**Adjusting the biaxial strain in its plane to reach a set ionisation energy in HfTiS4 (single layer)**

We sought the biaxial strain in its plane at which the ionisation energy of HfTiS4 (single layer) reaches 6.34 eV to within 0.01 eV, using PBE calculations in VASP. Runs are available at 0, +1, +2 and +3 % and at no other settings.

The search started at 0 %, where the value obtained was 6.11 eV. An extreme setting was used for the first run, and its value fell short of the target. The remaining candidates therefore all lay to one side of it. Moving to +2 % gave 6.27 eV. The last two results, joined by a straight line, point to about +2.9 %. A calculation at the nearest available setting, +3 %, gave 6.35 eV. With this value inside the tolerance, the search was concluded.